### Share of Hf replaced by Zr and the band gap of SrHfO3 (I4/mcm)

This search determines the share of Hf replaced by Zr that brings the band gap of SrHfO3 (I4/mcm) to 3.74 eV (tolerance 0.02 eV). Each run is a PBE calculation in CP2K 2026.2. All calculations used structures relaxed beforehand with PBEsol. Runs are available only at 0, 25, 50, 75 and 100 %.

We begin at 50 % and obtain 3.93 eV. Too high, but one run gives no direction. A second run at 100 % yields 3.73 eV. The search is complete after two runs, since this value is within the tolerance. Between the runs, the interpolated setting for exactly 3.74 eV is about 97.5 %.